Adjusting pressure to reach a target lattice parameter b in Ti2ZnSn (Pmmm)

For Ti2ZnSn (Pmmm), we look for the pressure that gives a lattice parameter b of 4.001 Å within 0.003 Å. The lattice parameter b is calculated with PBEsol, using the unnamed plane-wave code. Runs can be done at 0, 1.5, 3, 4.5 and 6 GPa, and at no other setting.

Starting at 0 GPa, the calculation gives 4.017 Å. At this point the result is too high. It is known that pressure usually shortens the lattice parameters. Applying this, the next setting is 1.5 GPa, and the run gives 4.000 Å. The value is close enough to the target of 4.001 Å, so no further run is needed. Exactly 4.001 Å would lie at about 1.41 GPa, by interpolation between the runs.